Goal: among 11 crystals that contain gallium, find one whose formation energy is -0.376 eV/atom, allowing 0.080 eV/atom either way. We run vdW-DF-C09 in SIESTA 5.4.2 for one candidate at a time. The mean atomic mass is already known for every candidate, as listed below.

```
candidate,mean atomic mass (u)
Al2Ga2In4Sb3As5 (Cm),87
Al2GaInO6 (Cm),33
GaIn7WSe7 (P3m1),101
AlGa5N6 (Cm),38
Ga6AsP5 (P3m1),54
GaIn2Se4 (P3m1),88
GaAgSe2 (I-42d),84
AlGaIn2SbAs3 (Cm),84
AlGaIn2O6 (P-6m2),42
KGaO2 (R-3m),35
Ga2Se3 (R-3m),75
```

To choose among the candidates, we lean on earlier results for crystals that contain gallium. In those, a higher mean atomic mass mostly came with a higher formation energy.

We start with KGaO2, which gives -1.965 eV/atom. The result is below the target, so we move to a higher mean atomic mass and try GaAgSe2, at 84 u. It gives -0.387 eV/atom. This is close enough to the target of -0.376 eV/atom, so the search ends with this crystal after two runs.